# Search for a target volume per atom among crystals that contain antimony

We sought the crystal among 15 crystals that contain antimony whose volume per atom is 12.927 Å³, within 0.700 Å³. The volume per atom was calculated for one candidate at a time with PBE in VASP 6.6.1.

The mean atomic mass of each candidate is already known and is listed below.

```
candidate       structure  mean atomic mass (u)
GaSbP2              P-4m2                    63
MgIrSb2               R3m                   115
Mg3SbAs              C2/m                    54
SrPd2Sb2           I4/mmm                   109
TiHgSbN              P3m1                    96
Hf10FeSb5            I422                   153
Li2Ag2Sn2Sb3As       Fmm2                    91
In5Sb4N               R3m                   108
ZnNi2PdSb4           P2/m                    97
Ba2GdSbO6           Fm-3m                    65
KNaNbSbO6           F-43m                    37
Y3Al3InSbN8            Pm                    44
Ba6Na2BiSbO12         R-3                    63
Al2Ga3Sb5              C2                    87
Li4VSbO6               C2                    25
```

For crystals that contain antimony, earlier results indicate that the volume per atom is mostly larger where the mean atomic mass is higher. The choice of candidates follows this trend.

For the first candidate, TiHgSbN, the volume per atom came out as 24.457 Å³.

The last result exceeded the target. We therefore moved to a lower mean atomic mass and calculated KNaNbSbO6 (37 u), obtaining 12.719 Å³.

It is therefore the crystal that was looked for. The search required two runs.